Which biaxial strain in its plane brings the minimum direct gap of Sb2Se3 (single layer) to 0.81 eV, within 0.01 eV? PBEsol+D3 calculations in GPAW 26.7.0 give the answer. Relaxation of the structures was done earlier with PBE, not with the method used here. Calculations can be done at -2, -1, 0, +1 and +2 % and at no other settings.

The search starts at -1 %, which gives 0.88 eV.

The result is too high. To find the direction, a second run is made at +1 %, which gives 0.81 eV. The target, 0.81 eV, is reached within tolerance, so the search ends here after two runs.